### Setting the lattice parameter c of HfTiO4 (I-4m2) by varying the pressure

To find out at which pressure the lattice parameter c of HfTiO4 (I-4m2) equals 9.5592 Å to within 0.0700 Å, a series of vdW-DF-cx calculations was run in SIESTA 5.4.2. Only the settings 0, 5, 10 and 20 GPa were available for the runs.

I started with a run at 0 GPa, which gives 10.0217 Å. It is known that pressure usually shortens the lattice parameters. As the current value was too high, this pointed towards 10 GPa, and that run returned 9.6888 Å.

Since the last change moved the value the right way but not far enough, I went further to 20 GPa, where the result is 9.3445 Å. Neither 10 GPa nor 20 GPa meets the tolerance, although the target of 9.5592 Å lies between their results and the two settings are neighbours. The closest result is 9.6888 Å, from 10 GPa. Drawing a straight line between both results gives about 13.8 GPa for the target.